This section searches for the share of S replaced by Se that gives ZrS2 (CdI2 type) a lattice parameter b of 3.70 Å, with a tolerance of 0.01 Å. All runs use r2SCAN+D3(BJ), as implemented in VASP. Calculations are available only at 0, 25, 50, 75 and 100 %.

The first run, at 0 %, gives 3.67 Å. Settings on only one side remain after the first run, at an extreme setting, returned a value that is too low. Running 25 % next gives 3.70 Å. This meets the target of 3.70 Å within the tolerance, and no further runs are needed.